Suppose we need the transverse strain of GaN (wurtzite) to be 0.235 %, within 0.050 %. Calculations with Tersoff in LAMMPS tell us which strain along [0001] under uniaxial stress achieves this. Calculations are available only at the following settings: -2, -1, +1 and +2 %.

We begin at -2 % and obtain 0.496 %. With the result too high, we can rely on a simple physical fact: a crystal that is stretched in one direction usually shrinks across it. The setting that this suggests next is -1 %, and it gives 0.243 %. The result lies within the tolerance of the target value, so no further runs are needed.